**The Young's modulus of crystals that contain aluminium and the search for a target value**

The aim was to find, among 11 crystals that contain aluminium, a crystal with a Young's modulus of 217.0 GPa within 7.0 GPa. Calculations used MACE-MPA-0 in MACE, one candidate after another. The candidates and their formation energy, taken from earlier calculations, are given below.

| candidate | formation energy (eV/atom) |
|---|---|
| YAl4Ga3N8 (Cm) | −1.0270 |
| ScTi4AlN2 (P-6m2) | −1.0469 |
| AlBSbAs (Pm) | 0.1240 |
| Al4GeSb2Te (I-42m) | −0.1510 |
| AlGaIn2Sb4 (P-42m) | −0.1374 |
| AlPS4 (I-4) | −0.5550 |
| ScAlBi2O6 (P4/mmm) | −2.1605 |
| VMnAlB2 (C2/m) | −0.5585 |
| NbAl5C6 (C2/m) | 0.2579 |
| TaAlCo2 (P4/mmm) | −0.4020 |
| Hf4AlCdC2 (P-6m2) | −0.6768 |

Earlier results for crystals that contain aluminium show that those with a higher formation energy mostly have a lower Young's modulus. We used this to guide the choice. The first calculation, for YAl4Ga3N8, gives 195.1 GPa. The result falls short of the target. ScTi4AlN2, with its lower formation energy of −1.0469 eV/atom, gives 158.8 GPa. ScTi4AlN2 does not follow the rule of thumb, since its result lies further from the target. The formation energy is not the only factor. To raise the result, we chose ScAlBi2O6, whose formation energy is lower (−2.1605 eV/atom). This gives 220.7 GPa. The target is met by ScAlBi2O6, at 220.7 GPa.